This section searches 9 crystals that contain selenium for one whose minimum direct gap is 2.05 eV, within 0.06 eV. Each candidate is calculated separately with mBEEF in VASP 6.6.1. The structures used here had been relaxed previously with a separate method, r2SCAN+D3(BJ). For each candidate, the mean atomic mass is known in advance. The values are:

| candidate | mean atomic mass (u) |
|---|---|
| In2TeSe (R3m) | 109.05 |
| AlSe (R3m) | 52.98 |
| Ga2TeSe (R3m) | 86.50 |
| ZrTiSe4 (P2/m) | 75.83 |
| WSe2 (P6_3/mmc) | 113.93 |
| HgSe (P3_221) | 139.78 |
| GaSe (R3m) | 74.35 |
| SiSe2 (CdI2 type) | 62.01 |
| WMoSe2S2 (P3m1) | 83.64 |

The choice was guided by a trend found in earlier results for crystals that contain selenium: where the mean atomic mass is higher, the minimum direct gap is mostly smaller.

1. Starting with Ga2TeSe, the calculated value is 0.96 eV.
2. The result lies below the target, so AlSe, whose mean atomic mass is lower at 52.98 u, is calculated next. It yields 2.94 eV.
3. By a straight line through the last two points, the target corresponds to a mean atomic mass of about 68.05 u. SiSe2, with 62.01 u, is the closest of the remaining crystals and gives 1.66 eV.

Within the set of candidates, the search produced no match. According to the results and the rule governing the search, a mean atomic mass between 52.98 u and 62.01 u would be required. No untried candidate has a value in this interval. The result closest to it was 1.66 eV, for SiSe2.